### Si (diamond): adjusting the biaxial strain in the (001) plane to obtain a set maximum zone-centre phonon frequency without LO shift

This search looked for the biaxial strain in the (001) plane that gave Si (diamond) a maximum zone-centre phonon frequency without LO shift of 505 cm⁻¹, within 1 cm⁻¹. The maximum zone-centre phonon frequency without LO shift was calculated with RPBE, using VASP. Calculations could be done only for the settings -1, 0, +1 and +2 %, and no values between or beyond these were available.

The first setting tried was 0 %, and the result was 498 cm⁻¹. The value was below the target. Since one run could not show the direction, a second run was made at +1 %, which gave 493 cm⁻¹. From a straight line through the two most recent runs, the target lay at about −1.4 %. The next run was made at −1 %, the nearest available setting, and gave 506 cm⁻¹. This met the target of 505 cm⁻¹ within the tolerance, so the search was complete.

The runs were recorded in the table below in the same order as they were made.

```
strain (%)	max. phonon at Γ, no LO shift (cm⁻¹)
0	498
1	493
-1	506
```